Using PET-OMat-S in UPET 0.3.1, the volume per atom of ZnS (P6_3mc) is calculated at several values of the biaxial strain in the (0001) plane until it comes to 19.76 Å³, within 0.05 Å³. Only the following settings can be run: -1.6, -0.8, 0, +0.8 and +1.6 %.

A first calculation at 0 % gives 20.21 Å³. The value so far is too high. Since stretching a crystal usually gives it more volume, the next setting should lie on the side that corrects this, so the next run uses -1.6 %. It gives 19.75 Å³. That is close enough to the target 19.76 Å³, and the search ends after two runs. Exactly 19.76 Å³ would correspond to about -1.565 %, interpolated between the runs.